Which of 17 crystals that contain lutetium has a volume per atom of 12.36 Å³, within 0.60 Å³? We calculate the volume per atom one candidate at a time with PET-OMAD-S in UPET.

The table below lists the mean atomic mass of each candidate, which is already known.

\begin{tabular}{lr}
\hline
candidate & mean atomic mass (u) \\
\hline
LuZrRu2 (Heusler) & 117.08 \\
LuAgSn (P-62m) & 133.85 \\
Lu4Sb2AsP (P2/m) & 131.16 \\
LuRu2Si2 (I4/mmm) & 86.66 \\
LuAuSn (P6\_3mc) & 163.55 \\
LuAlGaInO6 (Cm) & 48.25 \\
LuPtBi (P4/nmm) & 193.01 \\
Lu2ZnS4 (spinel) & 77.65 \\
Lu2ScGaO6 (P-6m2) & 56.06 \\
LuAlSnC2 (P-4m2) & 68.94 \\
LaLu2ScS6 (Pmn2\_1) & 72.62 \\
Lu3ZrTe4 (Pm-3m) & 140.82 \\
LuPd2Pb (Heusler) & 148.75 \\
LuSe (zinc blende) & 126.97 \\
Lu3YNi4Sb4 (P-43m) & 111.30 \\
Lu3ScAu4Sn4 (P-43m) & 152.72 \\
LuB6 (Pm-3m) & 34.26 \\
\hline
\end{tabular}

Among crystals that contain lutetium, a higher mean atomic mass has mostly gone with a larger volume per atom in earlier results, and the search uses this as a guide. The first candidate is Lu3YNi4Sb4, with a volume per atom of 20.05 Å³. With the result too high, we turn to LuAlGaInO6, which has a lower mean atomic mass (48.25 u). Result: 11.26 Å³. A straight line through the last two results puts the target at a mean atomic mass of about 56.14 u. Of the candidates left, Lu2ScGaO6 comes nearest with 56.06 u, and it gives 12.58 Å³. That matches the target of 12.36 Å³, and the search among crystals stops here.